At which strain along [11-20] under uniaxial stress does the volume per atom of TaCo6W (P-6m2) come to 11.39 Å³, within 0.01 Å³? We settle this by calculations with PET-MAD-S 1.6 in UPET 0.3.1. Calculations are available only at the following settings: -1.2, 0, +1.2 and +2.4 %.

The search opens with a run at +1.2 %, which gives 11.48 Å³. The value so far is too high. Since stretching a crystal usually gives it more volume, the next setting to try is 0 %, which gives 11.41 Å³. Since the last step helped but fell short, we take a further step to −1.2 %, which gives 11.35 Å³. Between −1.2 % and 0 % the result passes through 11.39 Å³, but no available setting lies close enough to it. The best we can offer is 0 %, which gives 11.41 Å³. If the results change linearly between the two settings, the target would be met at about −0.4 %.